For Hf2GeSnO8 (Immm), we look for the strain along [100] under uniaxial stress that gives a transverse strain of −0.796 % within 0.080 %. Each run is a calculation with PBEsol in VASP. Calculations can be carried out only at the following settings: -2.4, -1.2, +1.2 and +2.4 %.

A first calculation is made at −2.4 %. The result is 0.789 %.

It is known that a crystal that is stretched in one direction usually shrinks across it. With the present value too high, the search therefore continues with +1.2 %, and the result is −0.393 %.

A straight line through the last two runs reaches the target at about +2.4 %. The nearest available setting is +2.4 %, which gives −0.783 %.

With this value the target of −0.796 % is met within the tolerance, and the search is finished.